Using PBE in the unnamed code, we search for the volume per atom that brings the pressure of CuI (CsCl type) to 1.4 GPa, accepting any result within 0.2 GPa. Only the settings 23.574, 24.303, 25.032, 25.761 and 26.325 Å³ are available for runs.

The search begins at 25.032 Å³, with a result of -1.1 GPa.
Our current value was too low. Physics helps here: a smaller volume means a higher pressure. That fixes the side of the next setting, 23.574 Å³, and the run there gave 1.4 GPa.
This is within the tolerance. The search ends at 23.574 Å³, with 1.4 GPa, after two runs in total.